# Finding a crystal with a chosen maximum zone-centre phonon frequency without LO shift among crystals of space group P3m1

The task is to find, among 9 crystals of space group P3m1, one whose maximum zone-centre phonon frequency without LO shift is 361 cm⁻¹ to within 20 cm⁻¹. Each candidate is calculated in turn with PBEsol in the unnamed plane-wave code. The following table gives the volume per atom for each candidate, as obtained in earlier calculations.

```
candidate   volume per atom (Å³)
AlGa2In3P6                22.753
ZnCd5S6                   23.768
Ga2BSbAs2                 21.036
Si2GeSnC2                 15.380
SiGe2PbO8                 22.445
GaIn5SbN5                 17.085
Mg2Cd4SeS5                24.530
Al5GaAs6                  22.816
TiTa3N2                   12.905
```

Earlier results for crystals of space group P3m1 suggest a trend: a larger volume per atom usually comes with a lower maximum zone-centre phonon frequency without LO shift. The choice of candidates follows this trend.

The search starts at SiGe2PbO8, and the maximum zone-centre phonon frequency without LO shift we obtain is 1111 cm⁻¹.

The result is above the target, so the next candidate should have a larger volume per atom. We take Mg2Cd4SeS5, whose volume per atom is 24.530 Å³, and get 369 cm⁻¹.

This result agrees with 361 cm⁻¹ within the tolerance, and the search ends with this crystal after two runs.